Which of the films with (110) faces that contain antimony has the wanted surface energy

We look for a surface energy of 0.632 J/m², within 0.030 J/m², among 8 films with (110) faces that contain antimony. Each candidate gets its own LDA calculation in VASP. For each candidate, the mean nearest-neighbour distance is known from earlier calculations. The table shows these values.

```json
[
  {"candidate": "GaSb(110)", "crystal structure": "zinc blende", "film": "6.4 Å", "mean nearest-neighbour distance (Å)": 2.623},
  {"candidate": "CoOsSb4(110)", "crystal structure": "P2/m", "film": "8.5 Å", "mean nearest-neighbour distance (Å)": 2.474},
  {"candidate": "MnNi2Sb(110)", "crystal structure": "Heusler", "film": "4.2 Å", "mean nearest-neighbour distance (Å)": 2.443},
  {"candidate": "RhSb3(110)", "crystal structure": "Im-3", "film": "9.8 Å", "mean nearest-neighbour distance (Å)": 2.545},
  {"candidate": "IrSbS(110)", "crystal structure": "Pmn2_1", "film": "12.1 Å", "mean nearest-neighbour distance (Å)": 2.397},
  {"candidate": "ZnSnSb2(110)", "crystal structure": "I-42d", "film": "6.6 Å", "mean nearest-neighbour distance (Å)": 2.647},
  {"candidate": "InSb(110)", "crystal structure": "zinc blende", "film": "6.9 Å", "mean nearest-neighbour distance (Å)": 2.798},
  {"candidate": "Sb4Te5Se(110)", "crystal structure": "C2/m", "film": "10.7 Å", "mean nearest-neighbour distance (Å)": 2.883}
]
```

Earlier results for films with (110) faces that contain antimony show that a larger mean nearest-neighbour distance mostly goes with a lower surface energy. This guides the choice among these candidates. The search begins with Sb4Te5Se(110). The result is 0.482 J/m². The value falls short. A smaller mean nearest-neighbour distance should help, so InSb(110) (2.798 Å) is next. It gives 0.548 J/m². A straight line through the last two results puts the target at a mean nearest-neighbour distance of about 2.690 Å. Of the remaining candidates, ZnSnSb2(110) comes nearest, at 2.647 Å. It gives 0.634 J/m². Its result meets the target of 0.632 J/m². This crystal is the answer.